Finding the pressure at which ScB2 (P6/mmm) reaches a target elastic constant C13

For ScB2 (P6/mmm), we look for the pressure that brings the elastic constant C13 to 107 GPa, within 3 GPa. The runs are done with PBEsol in VASP. Runs can only be done at 0, 5, 10, 15 and 20 GPa. Nothing in between is available.

A first run at 0 GPa gives a value of 77 GPa.

Run 1 was at an end of the available range. The value was too low. The search continues on the one remaining side. Setting 10 GPa gives 106 GPa.

This meets the tolerance, which ends the search after two runs.